To find which of 8 crystals of space group Pm that contain chlorine has a band gap of 1.053 eV within 0.040 eV, I calculated the band gap for one candidate at a time with LDA in VASP 6.6.1. Before these calculations, the structures had been relaxed with a different method, PBE+D3(BJ). Here are the candidates with their mean atomic mass, which is known beforehand.

```
candidate      mean atomic mass (u)
Ir2Br3Cl3                     91.31
Hf2Ti2BrN4Cl3                 57.92
ZrVAs2Cl2                     60.49
Sb2Br3Cl3                     73.70
Ru2Br3Cl3                     68.53
Hf2Ti2Br3N4Cl                 65.33
Ti2Br3Cl3                     55.22
HfTiBrN2Cl                    61.62
```

Among crystals of space group Pm that contain chlorine, a higher mean atomic mass has mostly gone together with a larger band gap in earlier results, and we can use that to pick candidates. The first candidate is Sb2Br3Cl3, and its band gap comes out at 2.789 eV. The result is above the target, so I moved to a crystal with a lower mean atomic mass, namely Ti2Br3Cl3 (55.22 u). That gives 0.000 eV. The linear estimate through the last two runs is a mean atomic mass near 62.20 u. The best match left is HfTiBrN2Cl, with 61.62 u, giving 1.005 eV. We are below the target, so I chose Hf2Ti2Br3N4Cl, which has a higher mean atomic mass (65.33 u). The calculation gives 1.019 eV. So this crystal is the one, found after four runs.